# Finding the biaxial strain in the (001) plane that gives SnSiO4 (I4_1md) the right density

To settle which biaxial strain in the (001) plane yields a density of 5.648 g/cm³ for SnSiO4 (I4_1md), within 0.020 g/cm³, a series of r2SCAN calculations was run in VASP 6.6.1. Runs are available at -2.4, -1.2, 0, +1.2 and +2.4 % and at no other settings.

Starting at 0 %, the calculation returns 5.846 g/cm³. So far the result is too high. Physics offers a guide here: stretching a crystal usually lowers its density. Following that hint, the next run uses +2.4 % and yields 5.640 g/cm³. That falls inside the tolerance, which brings the search to a close. Interpolation suggests that precisely 5.648 g/cm³ corresponds to a setting of about +2.31 %.